### Screening crystals of space group P-43m for a target bulk modulus

The target is a bulk modulus of 69.7 GPa within 3.0 GPa. Candidates are 10 crystals of space group P-43m, calculated successively with PET-MAD-S 1.6 in UPET 0.3.1. Earlier calculations give the volume per atom of each candidate:

```
candidate  volume per atom (Å³)
Zn3CdS4                    20.9
NbCu3S4                    20.8
Cd4Te3Se                   33.6
B4P3N                      10.2
Mg3ZnSe4                   25.4
In4AsP3                    26.4
ZrPtGe                     20.6
Al4AsP3                    21.1
Ga4AsP3                    20.8
Si3Ge4Sn                   23.1
```

For crystals of space group P-43m, earlier results link a larger volume per atom mostly to a lower bulk modulus. This guides the selection.

1. Mg3ZnSe4 is tried first, with a bulk modulus of 50.9 GPa.
2. This is too low, so a crystal with a smaller volume per atom follows: Si3Ge4Sn (23.1 Å³), giving 70.2 GPa.

The search stops here: this is the crystal sought.